The question is which of 12 crystals that contain aluminium has an effective hole mass of 1.792 mₑ, to within 0.060 mₑ. The effective hole mass is calculated for one candidate at a time with CP2K at the LDA level.

For each candidate the band gap has been computed before, and the results are set out here.

```
candidate                  band gap (eV)
Al2Ga3As5 (R3m)                      0.8
ScAlO3 (cubic perovskite)            1.4
AlGaB2N4 (P3m1)                      3.6
ScAlO3 (R3m)                         2.6
Sc2AlGaN4 (Cm)                       0.9
AlBi3O6 (R3)                         2.1
AlInS3 (R32)                         1.4
LaYScAlO6 (R3)                       4.3
YAlO3 (I4/mcm)                       3.6
Al8Se7S (P3m1)                       1.1
Al7Sb3As4 (R3m)                      0.7
Al4Bi2SbAs (P-42m)                   0.6
```

The choice is guided by earlier results for crystals that contain aluminium, in which the effective hole mass is mostly larger where the band gap is larger. Starting with Al4Bi2SbAs, one obtains an effective hole mass of 0.109 mₑ. As the result falls short of the target, the next candidate should have a larger band gap. LaYScAlO6, with 4.3 eV, yields 1.798 mₑ. This is the crystal that was looked for, and no further candidates need be examined.